For W2SeS3 (Cm), the question is which pressure gives an effective hole mass of 0.684 mₑ within 0.006 mₑ. Each run is a PBE+D3(BJ) calculation in the unnamed code. Calculations are available only at 0, 1, 2, 3 and 4 GPa.

First run: 2 GPa, giving 0.613 mₑ. Below target, direction unknown: a run at 3 GPa gives 0.587 mₑ. A straight line through the last two runs reaches the target at about -0.7 GPa. The nearest available setting, 0 GPa, gives 0.680 mₑ. The result meets the target of 0.684 mₑ within the tolerance. The search is complete.